This search goes through 9 crystals that contain antimony to find an entropy at 298 K of 35.06 J/(K·mol of atoms), within 0.40 J/(K·mol of atoms). We calculate the entropy at 298 K with PET-OMAD-S in UPET for one crystal at a time. The known mean atomic mass of all candidates appears in the following table.

| candidate | structure | mean atomic mass (u) |
|---|---|---|
| Ga4SbAs2P | P-42m | 73 |
| Na3Sb | P6_3/mmc | 48 |
| Ga4SbAs3 | P-43m | 78 |
| B4SbP3 | P-43m | 32 |
| MgNiSb | half-Heusler | 68 |
| Sc2SbP | P4/mmm | 61 |
| Al4SbP3 | P-43m | 40 |
| Ga4SbP3 | P-43m | 62 |
| Al3SbAsP | Cm | 51 |

Earlier results for crystals that contain antimony guide the search. In these crystals, the entropy at 298 K is mostly higher when the mean atomic mass is higher.

1. Starting with Sc2SbP, we find an entropy at 298 K of 31.00 J/(K·mol of atoms).
2. Since the value is too low, we choose MgNiSb, with a higher mean atomic mass of 68 u. The calculation gives 31.47 J/(K·mol of atoms).
3. The result lies below the target. We therefore turn to Ga4SbAs2P, whose mean atomic mass of 73 u is higher, and obtain 33.33 J/(K·mol of atoms).
4. From a straight line through the last two results, the target corresponds to a mean atomic mass of about 78 u. Of the crystals left, Ga4SbAs3 (78 u) fits best and returns 34.79 J/(K·mol of atoms).

This value meets the target of 35.06 J/(K·mol of atoms), so the search has found its crystal.